## NbWSi4 (C2/m): finding the share of Si replaced by Ga that gives the wanted distance to the site's neighbours

At which share of Si replaced by Ga does the distance to the site's neighbours of NbWSi4 (C2/m) come to 2.693 Å, within 0.001 Å? We run PET-OMat-S calculations in UPET to find out. At present the workflow accepts just the settings 0, 4.17, 8.33 and 12.5 %.

The first result is 2.696 Å, at 12.5 %. At the outermost setting the first run gives a value that is too high. The remaining candidates all lie on one side, and the next run, with 8.33 %, gives 2.693 Å. This is within the tolerance, so the search ends.